### Screening crystals of space group C2 that contain nitrogen for a target band gap

The question is which of 14 crystals of space group C2 that contain nitrogen has a band gap of 1.46 eV, to within 0.20 eV. The band gap is calculated for one candidate at a time with PBE in VASP. The mean nearest-neighbour distance of each candidate is known from earlier calculations:

| candidate | mean nearest-neighbour distance (Å) |
|---|---|
| ScAlN2 | 2.08 |
| Y2Sc3AlN6 | 2.18 |
| AlGaN2O8 | 1.46 |
| ScAlN2O8 | 1.47 |
| YSc2AlGaInN6 | 2.16 |
| SiGe3Sn2N8 | 1.85 |
| Ta4Nb2CN2 | 2.17 |
| Sc3B5N8 | 1.58 |
| Sc2Al2GaInN6 | 2.11 |
| AlInN2O8 | 1.48 |
| ZrHf3Ta2N6 | 2.23 |
| Sc3AlGa2B2N8 | 1.77 |
| Ta3Nb3C4N2 | 2.13 |
| In4AgAu3I4N4 | 2.33 |

For crystals of space group C2 that contain nitrogen, earlier data show a smaller band gap mostly accompanying a larger mean nearest-neighbour distance. That trend informs which candidate comes next.

Starting with AlInN2O8: 3.11 eV. Above target, hence a candidate with a larger mean nearest-neighbour distance: SiGe3Sn2N8, with 1.85 Å, giving 1.08 eV. On a straight line through the last two results, the target would lie at a mean nearest-neighbour distance of roughly 1.78 Å. Among the remaining candidates Sc3AlGa2B2N8 comes closest, with 1.77 Å. It gives 2.44 eV. Stopping here. The target was 1.46 eV, and the results together with the guiding rule put the mean nearest-neighbour distance between 1.77 Å and 1.85 Å. No candidate still to be tried falls within that window. The nearest we got was SiGe3Sn2N8's value of 1.08 eV.